## Screening crystals of space group Pmmm that contain silicon for a target density of states near the Fermi level

This example shows how to search 11 crystals of space group Pmmm that contain silicon for a density of states near the Fermi level of 0.49 states/eV per atom, to within 0.01 states/eV per atom, by calculating the density of states near the Fermi level of one candidate at a time with r2SCAN in VASP. A separate method, PBE, was used to relax the crystal structures before these calculations were run. The table below lists the mean atomic mass of each candidate, which is already known.

| candidate | mean atomic mass (u) |
|---|---|
| Hf2NbVSi4 | 76.65 |
| ZrTiSi2 | 48.82 |
| Hf2SiGe | 114.42 |
| Fe3Ni3Si2 | 49.97 |
| ZrHfSi2 | 81.47 |
| HfTaNb2Si4 | 82.20 |
| Zr2TaNbSi4 | 71.08 |
| Pd3Pt3Si2 | 120.08 |
| Ti2TaVSi4 | 55.00 |
| HfTi2VSi4 | 54.69 |
| Hf2TaVSi4 | 87.65 |

For crystals of space group Pmmm that contain silicon, earlier results suggest that the density of states near the Fermi level is mostly lower where the mean atomic mass is higher. This is our guide in choosing the next candidate.

We start with Hf2SiGe, whose density of states near the Fermi level comes out as 0.39 states/eV per atom. The result is below the target, so the next candidate should have a lower mean atomic mass. We choose HfTaNb2Si4, with 82.20 u, and get 0.42 states/eV per atom. Since the value is too low, we look for a lower mean atomic mass. Ti2TaVSi4 has 55.00 u, and its result is 0.49 states/eV per atom. This is close enough, so this crystal is our answer after three runs.